Which of 9 crystals of space group P4/mmm has an effective electron mass of 0.73 mₑ, within 0.01 mₑ? The effective electron mass is calculated with TPSS in Quantum ESPRESSO 7.5, one candidate at a time. These calculations use geometries relaxed earlier with r2SCAN. Earlier calculations already give the band gap of every candidate. Listed below.

| candidate | band gap (eV) |
|---|---|
| Ba2HfTiO6 | 2.577 |
| RbKH2 | 3.312 |
| Ba2ZrTiO6 | 2.478 |
| RbLiH2 | 2.190 |
| SrTiAl2O6 | 0.481 |
| CsRbH2 | 2.644 |
| SrZrAl2O6 | 1.862 |
| RbNaH2 | 2.430 |
| SrHfAl2O6 | 2.297 |

Past results for crystals of space group P4/mmm: where the band gap is larger, the effective electron mass is mostly smaller. Choosing candidates on that basis.

For RbNaH2, taken first, the calculated effective electron mass is 0.51 mₑ.

Going to a smaller band gap because the value is too low: SrTiAl2O6, band gap 0.481 eV, result 0.89 mₑ.

The value is too high, so the next pick has a larger band gap. SrZrAl2O6, with 1.862 eV, gives 0.60 mₑ.

Nothing found after three runs. The results and the guiding rule place the wanted band gap between 0.481 eV and 1.862 eV. No candidate left untried lies there. Nearest was SrZrAl2O6, with 0.60 mₑ.